The question in this part is which of 10 crystals of three elements has a maximum atomic spin moment of 6.96 μB, within 0.20 μB, where the maximum atomic spin moment is calculated for one candidate at a time with PBE+U in VASP.

The table below gives the volume per atom for each candidate, taken from earlier calculations.

| candidate | volume per atom (Å³) |
|---|---|
| Gd2CoC4 (Ibam) | 13.47 |
| EuPd2Bi2 (P4/nmm) | 26.02 |
| Cr7PbO12 (R-3) | 10.53 |
| YNi2F8 (I-42m) | 12.08 |
| VWO4 (Pna2_1) | 11.26 |
| Ni2HgO4 (spinel) | 11.85 |
| Eu3ReC7 (Cmcm) | 15.27 |
| MnCu3O3 (P4_2/mnm) | 12.03 |
| Gd6Mg23C (Fm-3m) | 24.30 |
| ZrMn2O4 (P4_322) | 13.17 |

The choice of candidates was guided by earlier results for crystals of three elements, which show that those with a larger volume per atom mostly have a larger maximum atomic spin moment as well.

Starting with Ni2HgO4, the maximum atomic spin moment comes out as 1.50 μB. The result is too low, which points to a larger volume per atom. The next candidate is therefore Gd6Mg23C, with a volume per atom of 24.30 Å³, and it gives 7.00 μB. As this falls within the allowed deviation from 6.96 μB, this crystal is the one that was sought, and the search stopped here.